Calculations with MACE-MPA-0+D3(BJ) in MACE 0.3.16, done one candidate at a time, were used to find which of 11 crystals that contain mercury has a transverse speed of sound of 1.34 km/s, within 0.04 km/s. The table lists the candidates and their mean atomic mass, which is known in advance.

```
candidate      structure  mean atomic mass (u)
Cd4HgSe5          P6_3mc                104.51
CsRbMnHgF6      P4_2/mmc                 58.79
Mg2Zn3HgO6            C2                 45.11
Zn3Be2HgS6          P3m1                 50.59
Hg2GeSnAs3P           P1                106.03
Zn3Cd2HgS6            Pm                 67.83
Zn5HgS6               Pm                 59.99
Li2HgSiTe4         I-42m                 94.12
ZnCd4HgS6             Pm                 75.66
MgZn5Hg2Te4S4         P1                 86.94
Zn5Hg3O8              Pm                 66.04
```

Earlier results for crystals that contain mercury show that those with a higher mean atomic mass mostly have a lower transverse speed of sound. That guides the choice here.

1. The calculated transverse speed of sound of MgZn5Hg2Te4S4, the first candidate, is 1.58 km/s.
2. Since the value is too high, a higher mean atomic mass is needed. Li2HgSiTe4, with 94.12 u, gives 1.33 km/s.

That is close enough to 1.34 km/s to be within the tolerance, so this crystal is the one sought.